This entry searches 11 crystals of two elements for a minimum direct gap of 7.111 eV within 0.200 eV, calculating one candidate at a time by PBEsol in FLEUR. Before these calculations I relaxed the crystal structures with a different method, HSE06. Each candidate's mean atomic mass is given below. These values are known before the search starts.

```
candidate    structure  mean atomic mass (u)
Sc2O3             C2/m                  27.6
CaS           P6_3/mmc                  36.1
BP            wurtzite                  20.9
BeO           P4_2/mnm                  12.5
PbTe         rock salt                 167.4
SiO2            rutile                  20.0
HgSe            P3_221                 139.8
SiO2          P4_12_12                  20.0
CdS           P4_2/mnm                  72.2
BeSe       zinc blende                  44.0
Ta2O5             C2/m                  63.1
```

Among crystals of two elements, a higher mean atomic mass has mostly gone with a smaller minimum direct gap in earlier results. I let this guide which candidate to try.

BP comes first and gives 2.698 eV.

That is too low, so I turn to a crystal with a lower mean atomic mass: BeO, whose mean atomic mass is 12.5 u. It gives 7.204 eV.

This crystal meets the target of 7.111 eV, so the search ends here.